The task is to find the pressure for which the change in volume per atom of Ga4As3P (Pm) equals −2.338 %, allowing 0.090 %. Runs are done with PBEsol+D3 in GPAW. Possible settings for the runs: 0.5, 1, 1.5 and 2 GPa only.

The first calculation, at 0.5 GPa, comes out at −0.628 %. An end setting was used first and its value is too high. Only one side is left to search, and 1.5 GPa comes next, with −1.825 %.

From a linear estimate the target lies at about 1.93 GPa. The run at 2 GPa, as near as is available, gives −2.395 %. That meets the target of −2.338 % within tolerance. No further runs needed.